**Screening crystals of space group R3 by their minimum direct gap**

The task is to find, among 11 crystals of space group R3, one with a minimum direct gap of 2.3 eV (within 0.2 eV). Candidates are calculated one by one using r2SCAN in VASP 6.6.1. For reference, the table below gives the volume per atom of the candidates, taken from earlier calculations.

| candidate | volume per atom (Å³) |
|---|---|
| K6NbPSe8 | 31.799 |
| CsZnAs3O6 | 18.530 |
| LaYAl2O6 | 11.758 |
| Si5Ge7 | 21.552 |
| Ga2BN3 | 9.416 |
| In7As6P | 28.080 |
| Ag6AsPS6 | 21.408 |
| Zn3SeS2 | 20.586 |
| Zr3Sn3N8 | 15.539 |
| AlB5N6 | 6.604 |
| K6NbVSe8 | 31.994 |

In earlier results for crystals of space group R3, the minimum direct gap was mostly smaller where the volume per atom was larger. This helps decide which candidate to try. The first candidate is Ag6AsPS6. Its minimum direct gap comes out at 1.9 eV. The result is too low. We move to CsZnAs3O6, whose volume per atom is smaller at 18.530 Å³, and get 3.5 eV. The linear estimate is a volume per atom of about 20.689 Å³. Zn3SeS2, whose volume per atom is 20.586 Å³, comes nearest and gives 2.4 eV. That fits the target of 2.3 eV. The crystal is found after three runs.